Finding the pressure that gives VB2 (P6/mmm) a target transverse speed of sound

Target: a transverse speed of sound of 7.092 km/s ± 0.010 km/s for VB2 (P6/mmm). The setting varied is pressure, and each run is a PBEsol calculation in Quantum ESPRESSO. The available settings are limited to 0, 5, 10 and 15 GPa.

Run 1 is at 10 GPa and gives 7.182 km/s. As the result exceeds the target and one run cannot indicate the way to go, a further calculation is done at 0 GPa, with a result of 6.993 km/s. From a linear estimate the target should lie at roughly 5.2 GPa. The run is made at 5 GPa, the closest available setting, and returns 7.090 km/s. As this is close enough to the target of 7.092 km/s, no further runs were needed.